### Finding the biaxial strain in the (001) plane that gives SrCl2 (fluorite) a chosen density

For SrCl2 (fluorite), the density should reach 3.092 g/cm³, within 0.007 g/cm³. The task is to find the biaxial strain in the (001) plane at which this happens. Each run is a CHGNet 0.3.0 calculation in the chgnet package. We were limited to runs at -2, -1, 0, +1 and +2 %.

A first run is made at +2 %. It gives 2.950 g/cm³. So far the result is too low. Since stretching a crystal usually lowers its density, the next setting should be 0 %. The run with 0 % gives 3.028 g/cm³.

A straight line through the last two runs reaches the target at about -1.6 %. The nearest available setting is -2 %. It gives 3.094 g/cm³. This result is within the tolerance of the target. The search ends here.